**Cd8SeS7 (P3m1): setting the density by strain along [1-100] under uniaxial stress**

Calculations in LAMMPS 22 Jul 2025 with Stillinger-Weber are used here. They should find the strain along [1-100] under uniaxial stress at which Cd8SeS7 (P3m1) reaches a density of 4.831 g/cm³, within 0.006 g/cm³. For this search, the available settings are 0, +1.5, +3 and +4.5 %. Values in between cannot be calculated.

The search begins at 0 %, with a result of 4.958 g/cm³.

Our value is too high. Because stretching a crystal usually lowers its density, the search moves toward +3 %. That run gives 4.875 g/cm³.

Next comes a linear estimate. The last two runs point to about +4.6 %. At +4.5 %, the closest setting, the result is 4.834 g/cm³.

The result matches 4.831 g/cm³ within the tolerance. We stop here.